Target: an elastic constant C44 of 41 GPa, within 5 GPa, among 10 crystals that contain zirconium. Candidates are calculated one at a time with PET-OMat-S in UPET.

Formation energy from earlier calculations, by candidate:

```
candidate,structure,formation energy (eV/atom)
Zr3Nb3SnSb,R3,-0.27
ZrWSiN,R3m,-0.44
ZrTe,NiAs type,-0.83
ScZrGaAu,F-43m,-0.56
Zr3Ag4Ge2,P-62m,-0.33
ZrNbC2,P-3m1,-0.73
ZrNiRuSi2,I-4m2,-0.77
ZrHf4NbN6,P3m1,-1.68
Zr4C3N,Pm-3m,-1.19
Zr3Hf2NbN6,P3m1,-1.65
```

Among crystals that contain zirconium, a higher formation energy mostly goes with a lower elastic constant C44, according to earlier results. The search uses this.

The search begins with ZrTe, which gives 100 GPa. Above target. Zr3Ag4Ge2, whose formation energy is higher at −0.33 eV/atom, gives 66 GPa. A candidate with a higher formation energy should bring the value down. The next one is Zr3Nb3SnSb, whose formation energy is −0.27 eV/atom, and it gives 39 GPa. With a target of 41 GPa, this crystal meets the criterion, and no further crystals are needed.